The question here is at which strain along [0001] under uniaxial stress the minimum direct gap of YAl3O6 (R3) reaches 5.973 eV, within 0.008 eV. We answer it with calculations using SCAN+rVV10 in VASP 6.6.1. Calculations are available only at the following settings: 0, +0.75, +1.5 and +2.25 %.

We start at 0 %, which gives 5.858 eV. The first run was made at an extreme setting, and the result was below the target. Only one side of the range is left to try. With +1.5 % the value is 5.973 eV. This is within the tolerance, so the search stops here.